Locating a prescribed effective electron mass among crystals that contain phosphorus

Which of 10 crystals that contain phosphorus has an effective electron mass of 0.102 mₑ, to within 0.010 mₑ? To answer this, candidates are calculated one after another with r2SCAN+D4, using VASP 6.6.1. Earlier calculations give the following values of the minimum direct gap for the candidates.

```
candidate,structure,minimum direct gap (eV)
BPO4,I-4,8.57
AlP,wurtzite,2.96
AlGa3As3P,Amm2,1.45
AlP,zinc blende,4.02
Al2Ga3P5,R3m,2.29
AlInAsP,Pmm2,1.63
MgSiP2,Pna2_1,2.27
Al2SbP,P3m1,0.73
P2O3,Fd-3m,4.61
Al2AsP,R3m,2.61
```

Within crystals that contain phosphorus, earlier results suggest that the effective electron mass is mostly larger where the minimum direct gap is larger. The candidates are chosen with this in mind.

1. The first candidate is AlP (zinc blende), whose effective electron mass comes out as 0.318 mₑ.
2. The last result is too high, so a crystal with a smaller minimum direct gap was taken next: AlP (wurtzite), with a minimum direct gap of 2.96 eV. It gave 0.319 mₑ.
3. The result for AlP (wurtzite) moved away from the target, contrary to the rule of thumb, which indicates that minimum direct gap is not the only factor. The search continues. As the value is too high, the search moved to a smaller minimum direct gap, taking Al2Ga3P5 (2.29 eV). The outcome was 0.360 mₑ.
4. Contrary to the guiding tendency, Al2Ga3P5 led away from the target, which suggests that factors other than minimum direct gap play a part. Further candidates are examined below. Since the value exceeds the target, the next candidate was chosen with a smaller minimum direct gap. This is AlGa3As3P, at 1.45 eV, and the result was 0.108 mₑ.

The result matches the target of 0.102 mₑ, so this is the crystal that was looked for.